Which of 11 films with (11-20) faces has a surface energy of 0.295 J/m², within 0.060 J/m²? We calculate the surface energy candidate by candidate with MACE-MPA-0 in MACE 0.3.16.

We take the mean nearest-neighbour distance of each candidate from earlier calculations and collect it in the table below.

| candidate | crystal structure | film | mean nearest-neighbour distance (Å) |
|---|---|---|---|
| HfNbCrN3(11-20) | P3m1 | 4.8 Å | 2.074 |
| BaHfO2(11-20) | R3m | 3.7 Å | 2.109 |
| NaBiS2(11-20) | R-3m | 4.0 Å | 2.592 |
| GaP(11-20) | wurtzite | 5.7 Å | 2.337 |
| Al2BiAs(11-20) | P3m1 | 12.8 Å | 2.547 |
| AlCuTe2(11-20) | P3m1 | 8.5 Å | 2.593 |
| HgZnTe2(11-20) | R3m | 11.1 Å | 2.703 |
| CdGeN2(11-20) | P3m1 | 4.9 Å | 1.919 |
| Al4GaSb5(11-20) | R3m | 6.5 Å | 2.656 |
| MgGeN2(11-20) | P3m1 | 6.4 Å | 1.866 |
| Al2Co(11-20) | CdI2 type | 4.1 Å | 2.347 |

Among films with (11-20) faces, a larger mean nearest-neighbour distance has mostly gone together with a lower surface energy in earlier results, and the search makes use of this.

The first candidate is HgZnTe2(11-20), and its surface energy comes out as 0.107 J/m². Too low. Next comes NaBiS2(11-20), with a smaller mean nearest-neighbour distance of 2.592 Å. We obtain 0.268 J/m². The value meets the target of 0.295 J/m² within the tolerance, so this crystal is the one we want.